# Tuning the volume per atom of YSc3Al2N6 (C2) by biaxial strain in the (001) plane

For YSc3Al2N6 (C2), we need the biaxial strain in the (001) plane at which its volume per atom comes to 11.435 Å³ within 0.040 Å³. We find it with PBE runs in VASP. Only the settings -2, -1, 0, +1 and +2 % are available for runs.

A first run at 0 % returns 11.184 Å³. It is known that stretching a crystal usually gives it more volume. As the current value is too low, the search moves to +1 % and obtains 11.363 Å³.

The direction was right, so we push on to +2 %, which gives 11.542 Å³. Among the available settings, none meets 11.435 Å³ within the tolerance. The two neighbours +1 % and +2 % enclose it, with +1 % closest at 11.363 Å³. Linear interpolation between their results gives about +1.4 %.